The question to be answered is at which biaxial strain in the (001) plane the minimum direct gap of Si3C5 (P-43m) reaches 1.048 eV, within 0.010 eV. It is answered by calculations with WC in GPAW 26.7.0. Only a limited set of settings is available for the calculations, namely -2.25, -1.5, -0.75 and 0 %.

A starting value of 1.307 eV is obtained at 0 %. A result that is too high was obtained at the extreme setting used first. Hence only the settings on the remaining side need be considered. With −0.75 %, the value 1.222 eV is found. From a linear estimate based on the last two results, the target should be reached near −2.29 %. The run is therefore made at −2.25 %, the closest setting available, and 1.047 eV is obtained. The required value, 1.048 eV, is reproduced within the tolerance, and the search is concluded.